Objective: identify which of 8 crystals of four elements has a mean nearest-neighbour distance of 2.0408 Å, within 0.0200 Å. The mean nearest-neighbour distance is calculated for one candidate at a time with PBE in SIESTA 5.4.2. The mean atomic mass of each candidate is already known and is listed below.

```
candidate,structure,mean atomic mass (u)
BaZr2PbO6,P4/mmm,62.30
LiGeBO4,I-4,22.05
Sr3HfMn2O9,P4/mmm,46.35
Ta2NbWO8,P-1,63.89
AlIn6As5P2,Cm,82.32
Ba4I3ClF4,I4mm,86.79
Sr2ZrHfO6,Amm2,54.09
Si2SnPbC2,Imm2,67.68
```

Earlier results for crystals of four elements show that those with a higher mean atomic mass mostly have a larger mean nearest-neighbour distance. This guides the choice of candidates. The search begins with BaZr2PbO6, which gives 2.2763 Å. Above target. Selecting a lower mean atomic mass: Sr2ZrHfO6, mean atomic mass 54.09 u, result 2.1899 Å. Linear estimate: target at mean atomic mass ≈ 39.92 u. Nearest remaining candidate: Sr3HfMn2O9, mean atomic mass 46.35 u. Result: 2.0992 Å. The value is too high. LiGeBO4, with its lower mean atomic mass of 22.05 u, is calculated next and yields 1.6090 Å. Search terminated without result. From the results so far and the search rule, the sought crystal should have a mean atomic mass between 22.05 u and 46.35 u. None of the untried candidates falls in this interval. Closest value obtained: 2.0992 Å, for Sr3HfMn2O9.